For CdGeAs2 (I-42d), we are looking for the strain along [110] under uniaxial stress that gives a uniaxial stress of -2.42 GPa within 0.20 GPa. Each run is an AM05 calculation in VASP. Runs are only possible at -3, -1.5, +1.5 and +3 %.

Starting from +1.5 %, we get 1.11 GPa. Our current value is too high, and more stretching needs more tensile stress. That tells us which side to search, so the next setting was -3 %, giving -2.42 GPa. We are now within the tolerance of the target, so no further runs are needed. In total the search took two runs.